We search for the pressure that brings the volume per atom of Al6CuRu2 (C2/m) to 13.75 Å³ within 0.04 Å³, using PBEsol in GPAW. The available runs cover 0, 2.5, 5 and 10 GPa and no settings in between.

We start at 10 GPa and obtain 13.07 Å³. The current result is too low, and pressure lowers the volume per atom. The search therefore tries 2.5 GPa next and obtains 13.63 Å³.

A linear estimate from the last two results points to roughly 0.9 GPa, so the next run goes to 0 GPa, the closest available setting, and returns 13.85 Å³. The search ends without a match. Settings 0 GPa and 2.5 GPa are neighbours and bracket the target of 13.75 Å³, yet both results fall outside the tolerance. Setting 0 GPa comes closest with 13.85 Å³. Linear interpolation between the two places the target at about 1.1 GPa.

For reference, the table lists each run described above in order of execution.

| pressure (GPa) | volume per atom (Å³) |
|---|---|
| 10 | 13.07 |
| 2.5 | 13.63 |
| 0 | 13.85 |